Which of the crystals of space group C2/m has the band gap we need

Out of 10 crystals of space group C2/m, we want the one with a band gap of 3.73 eV within 0.10 eV. The band gap comes from revPBE calculations in FLEUR, done candidate by candidate. Before these calculations, all structures had been relaxed with PBE.

Below is the mean atomic mass of each candidate, known before the search starts.

| candidate | mean atomic mass (u) |
|---|---|
| LiNbO3 | 30 |
| Ga2O3 | 37 |
| Mn4AlGaB4 | 36 |
| Nb6C5 | 56 |
| AlGaO3 | 29 |
| Sc5AlN6 | 28 |
| Sc3InN4 | 38 |
| Al2O3 | 20 |
| Sr2RuSnO6 | 49 |
| Sr2TaSnO6 | 57 |

A useful guide for crystals of space group C2/m: in earlier results, a higher mean atomic mass mostly came with a smaller band gap. We choose candidates with this in mind. Our first calculation is for Sr2TaSnO6: 0.00 eV. That is too low, so next we take a crystal with a lower mean atomic mass: LiNbO3, whose mean atomic mass is 30 u. It gives 3.66 eV. The result lies within the tolerance, so this crystal is the one we wanted.